The thickness of a film with (100) faces at which NbAsP (C2/m) reaches a desired surface energy

This search asks which thickness of a film with (100) faces gives NbAsP (C2/m) a surface energy of 2.320 J/m², to within 0.010 J/m². Each step is a PBEsol calculation in GPAW 26.7.0. Only the settings 4, 7.9, 11.9 and 15.8 Å are available for calculation.

We start at 4 Å and obtain 2.125 J/m².

No setting lies past the first one, and that first run gives a value that is too low. The search therefore turns to the remaining side and tries 7.9 Å, which produces 2.315 J/m².

That is within the tolerance, so the search stops here.